**Finding a crystal with a given band gap among crystals that contain boron**

Which of 10 crystals that contain boron has a band gap of 0.4 eV, within 0.1 eV? We calculate the band gap with rev-vdW-DF2 in VASP 6.6.1, one candidate at a time. The following table shows the mean nearest-neighbour distance for all candidates, known from earlier calculations.

```
candidate   structure  mean nearest-neighbour distance (Å)
ScB2N3       P6_3/mcm                                1.554
B2TeC            P3m1                                1.803
Ga2InB3Sb6       P3m1                                2.433
NaAgB2C2        P-3m1                                1.970
GaB2PN2            Cm                                1.550
InBSbAs           R3m                                2.315
GaBN2            C2/m                                1.546
B6PN5           P-62m                                1.499
AlB3PN3         P-6m2                                1.787
Al3B5As8           Pm                                2.081
```

We pick candidates with one trend in mind. In earlier results for crystals that contain boron, a larger mean nearest-neighbour distance mostly came with a smaller band gap. Starting with Al3B5As8, we get a band gap of 0.0 eV. We need a higher result, which points to a smaller mean nearest-neighbour distance. NaAgB2C2, with 1.970 Å, gives 0.0 eV. That is too low, so the next candidate should have a smaller mean nearest-neighbour distance: B2TeC, with 1.803 Å. It gives 0.0 eV. The result is below the target. We therefore pick a crystal with a smaller mean nearest-neighbour distance, ScB2N3 (1.554 Å), and get 0.8 eV. Drawing a straight line through the last two points, we expect the target at a mean nearest-neighbour distance of about 1.679 Å. We pick AlB3PN3, whose mean nearest-neighbour distance of 1.787 Å is nearest, and get 0.4 eV. That meets the target of 0.4 eV within the tolerance, so this is the crystal we wanted.